I searched 8 gold-doped crystals for a change in volume per atom of 1.74 %, allowing 0.09 %. The calculations were made with PBEsol in GPAW, one candidate after another.

Earlier calculations provide the distance to the site's neighbours for all of the candidates, which I list here.

| candidate | crystal structure | defect | mean distance to neighbours (Å) |
|---|---|---|---|
| Al6Ag | R-3 | Au-doped, cell of 28 atoms | 2.8487 |
| K4ZnAs2 | R-3m | Au-doped, cell of 28 atoms | 2.4316 |
| PtSn | NiAs type | Au-doped, cell of 32 atoms | 2.7876 |
| ZrCuSi2 | P4/nmm | Au-doped, cell of 32 atoms | 2.5778 |
| Al2Cu | P-3m1 | Au-doped, +2% biaxial strain in the (0001) plane, cell of 27 atoms | 2.7805 |
| CoIrSi4 | P4/mmm | Au-doped, cell of 24 atoms | 2.5476 |
| ZnGeO3 | R-3 | Au-doped, cell of 40 atoms | 2.1624 |
| NiCuSi | half-Heusler | Au-doped, cell of 24 atoms | 2.4330 |

For gold-doped crystals, earlier results indicate that the change in volume per atom is mostly smaller where the distance to the site's neighbours is larger. The choice of candidates followed this. I began with Au-doped Al6Ag, whose change in volume per atom came out as -0.17 %. That is too low, so I took a crystal with a smaller distance to the site's neighbours next: Au-doped NiCuSi, with a distance to the site's neighbours of 2.4330 Å. It gave 2.24 %. Joining the last two results by a straight line suggests a distance to the site's neighbours of about 2.5192 Å. I took Au-doped CoIrSi4 (2.5476 Å), the nearest of those left, and obtained 1.80 %. This is the crystal sought. The search took three runs in total.